Search over 12 crystals of space group P4/nmm for a refractive index of 1.793 within 0.040. Method: PBE in Quantum ESPRESSO, one candidate per run.

Known band gaps of the candidates, from earlier calculations:

```
candidate	band gap (eV)
YClO	5.133
SrHCl	4.034
LiBeP	1.156
PbBrCl	2.723
BaIF	4.079
BaBrF	4.868
LaAgSO	1.336
SrBrF	5.009
BaClF	5.441
LaCuSO	1.694
PbClF	3.453
CsNaS	2.430
```

Guide: for crystals of space group P4/nmm, earlier results show a lower refractive index mostly where the band gap is larger. Start with SrHCl: 1.874. Too high. Next is BaBrF, whose band gap is larger (4.868 eV). Result: 1.787. So this crystal is the one sought.